Which share of Mo replaced by Ta gives WMo3 (Cmmm) a lattice parameter c of 8.903 Å, within 0.002 Å? To find out, we calculate the lattice parameter c with PBEsol in VASP at several settings. Only the settings 0, 3.7, 8.33 and 16.67 % are open to calculation, and no values in between can be tried.

Starting at 3.7 %, we find 8.894 Å.

We are below the target, and one run cannot show the way. A second run, at 0 %, gives 8.882 Å.

Drawing a straight line through the last two results, we expect the target at roughly 6.5 %. We run at 8.33 %, the closest available setting, and obtain 8.904 Å.

This result lies within the tolerance, which completes the search.

Here are all the runs from this section, arranged in the order in which they were performed.

| share replaced (%) | c (Å) |
|---|---|
| 3.7 | 8.894 |
| 0 | 8.882 |
| 8.33 | 8.904 |